The aim was to find which of 9 point defects in crystals that contain tungsten has a change in volume per atom of −1.22 % to within 0.20 %. Candidates were calculated one after another with VASP at the rev-vdW-DF2 level.

The following table lists the candidates together with their distance to the site's neighbours, taken from earlier calculations.

```json
[
  {"candidate": "WAsI", "crystal structure": "Pm", "defect": "25% Nb", "mean distance to neighbours (Å)": 2.842},
  {"candidate": "W2TeSe2S", "crystal structure": "P3m1", "defect": "P-doped, cell of 24 atoms", "mean distance to neighbours (Å)": 2.425},
  {"candidate": "WSeS", "crystal structure": "P-6m2", "defect": "P-doped, cell of 24 atoms", "mean distance to neighbours (Å)": 2.438},
  {"candidate": "WS2", "crystal structure": "P6_3/mmc", "defect": "Zn-doped, cell of 24 atoms", "mean distance to neighbours (Å)": 2.462},
  {"candidate": "PtWTeS3", "crystal structure": "P3m1", "defect": "In-doped, cell of 24 atoms", "mean distance to neighbours (Å)": 2.780},
  {"candidate": "WMoTe3S", "crystal structure": "P3m1", "defect": "I-doped, cell of 24 atoms", "mean distance to neighbours (Å)": 2.787},
  {"candidate": "WMoSe2S2", "crystal structure": "P-6m2", "defect": "Ta-doped, cell of 24 atoms", "mean distance to neighbours (Å)": 2.459},
  {"candidate": "TaWS4", "crystal structure": "P-3m1", "defect": "Br-doped, cell of 36 atoms", "mean distance to neighbours (Å)": 2.655},
  {"candidate": "WMo3Se3S5", "crystal structure": "Pm", "defect": "As-doped, cell of 24 atoms", "mean distance to neighbours (Å)": 2.551}
]
```

Earlier results for point defects in crystals that contain tungsten show that those with a larger distance to the site's neighbours mostly have a larger change in volume per atom. This trend was used to guide the choice of candidates.

Initially, Zn-doped WS2 was calculated, and its change in volume per atom was found to be 1.27 %. The value being above the target, the next candidate was P-doped W2TeSe2S, which has a smaller distance to the site's neighbours (2.425 Å). It gave −1.16 %. With this value, the crystal sought was found, and no further candidates were examined.